## Which pressure brings YTaO4 (P-4m2) to the target lattice parameter c?

Here we search for the pressure at which the lattice parameter c of YTaO4 (P-4m2) equals 5.341 Å to within 0.006 Å, using PBEsol in ABINIT. The settings we can compute are limited to 0, 2.5, 5, 7.5 and 10 GPa.

We start at 7.5 GPa, which gives 5.242 Å.

With the value too low at this point, the physics helps: pressure usually shortens the lattice parameters. Following that, the next setting is 5 GPa, which gave 5.272 Å.

From a straight line through the two latest points, the target should lie near -0.7 GPa. At 0 GPa, the nearest available setting, we get 5.339 Å.

That is within the tolerance, so the search stops here.